The task: find the biaxial strain in the (111) plane at which NaI (rock salt) has an in-plane stress of -0.261 GPa, within 0.030 GPa. We use PBEsol in Quantum ESPRESSO 7.5 for each run. Keep the available settings in mind. They are -1, -0.5, +0.5 and +1 %, and nothing in between.

At -0.5 %, the first run gives -0.142 GPa. The last value was too high. Since more stretching needs more tensile stress, the right move is toward -1 %. The result there is -0.281 GPa. The search ends here, after two runs, since this result meets the target within the tolerance. For exactly -0.261 GPa, we would need about -0.928 %, by interpolation between the runs.